### Solution sheet: degree of spin polarisation near the Fermi level of crystals that contain oxygen

Among 13 crystals that contain oxygen, which one has a degree of spin polarisation near the Fermi level of 101.6 %, within 3.0 %? Calculations with vdW-DF-C09 in SIESTA 5.4.2 check one candidate at a time. The structures come from an earlier relaxation with r2SCAN.

The mean atomic mass of each candidate is already known:

| candidate | structure | mean atomic mass (u) |
|---|---|---|
| SrCaZrVO6 | F-43m | 36.6 |
| CrO2 | P4_2/mnm | 28.0 |
| SrCaRu2O6 | Imm2 | 42.6 |
| SrRuO3 | Imma | 47.3 |
| Ba2ZrRuO6 | P4/mmm | 56.3 |
| SrMgZrVO6 | F-43m | 35.0 |
| Mn2FeNiO6 | R3 | 32.0 |
| Mn4C3O | R-3m | 34.0 |
| BaSrZrVO6 | F-43m | 46.3 |
| SrZrVPbO6 | F-43m | 53.3 |
| KRu2BiO6 | Imm2 | 54.6 |
| SrRuO3 | I4/mcm | 47.3 |
| VO2 | P4_2/mnm | 27.6 |

Earlier results for crystals that contain oxygen show that a higher mean atomic mass mostly goes with a lower degree of spin polarisation near the Fermi level. We use this to choose.

The first candidate is Mn2FeNiO6. Its degree of spin polarisation near the Fermi level comes out as 86.1 %.

The value is too low. A lower mean atomic mass should help, so we try CrO2 (28.0 u). It gives 100.0 %.

So this is the crystal we wanted. It meets 101.6 %.